**The biaxial strain in the (001) plane required for a given density of HfNiGe (half-Heusler)**

For HfNiGe (half-Heusler), the biaxial strain in the (001) plane is sought at which the density equals 10.53 g/cm³, within 0.02 g/cm³. Calculations with PBE, carried out in CP2K 2026.2, provide the answer. The available settings are restricted to -3.6, -2.4, -1.2 and 0 %, and no intermediate values can be computed.

The initial run is made at 0 %. It gives 10.22 g/cm³.

At this stage the result is too low. It is known that stretching a crystal usually lowers its density, and the search therefore moves to -2.4 %, where the value is 10.53 g/cm³. This result agrees with the target of 10.53 g/cm³ within the tolerance, and the search ends after two runs.